Which of 11 crystals of space group I-42d has a band gap of 1.405 eV, to within 0.080 eV? We calculate the band gap one candidate at a time with LAK in VASP. Before these calculations, all structures had been relaxed with PBEsol. The known mean atomic mass of each candidate is given in the following table.

\begin{tabular}{lr}
\hline
candidate & mean atomic mass (u) \\
\hline
GeSnAs2 & 85 \\
MgZnO2 & 30 \\
SiSn3 & 96 \\
AgInTe2 & 119 \\
GaAgTe2 & 108 \\
GaCuTe2 & 97 \\
Ga2BiP & 95 \\
Ga2SbP & 73 \\
InAgSe2 & 95 \\
MgSiAs2 & 51 \\
Ga2AsP & 61 \\
\hline
\end{tabular}

In earlier results for crystals of space group I-42d, a higher mean atomic mass usually came with a smaller band gap. The search makes use of this.

1. First we calculate SiSn3 and obtain 0.000 eV.
2. Since the value is too low, we move to Ga2AsP, which has a lower mean atomic mass (61 u). The result is 2.059 eV.
3. Linear estimation from the last two results points to a mean atomic mass of about 72 u. Next is Ga2SbP, closest at 73 u, giving 1.503 eV.
4. A straight line through the last two points reaches the target at a mean atomic mass near 75 u. The best match left is GeSnAs2, with a mean atomic mass of 85 u, which gives 0.000 eV.

The search ends here without a match. Going by the results so far and the rule that guided the search, the crystal we want should have a mean atomic mass between 73 u and 85 u, but none of the candidates we have not yet tried falls in that range. The closest result was that of Ga2SbP, at 1.503 eV.